The aim was to find the pressure that brings the isotopically pure lattice thermal conductivity at 300 K of BaF2 (fluorite) to 17.1 W/(m K), within 0.6 W/(m K). I calculated it with PET-OMAD-S+D3(BJ) in UPET. Only the settings 0, 2, 4, 6 and 8 GPa are open to calculation here.

My first run was at 2 GPa, and the result is 10.5 W/(m K). This is below the target. To learn which way to go, I made a second run at 6 GPa and obtained 17.4 W/(m K). With this result the search is finished, after two runs in total.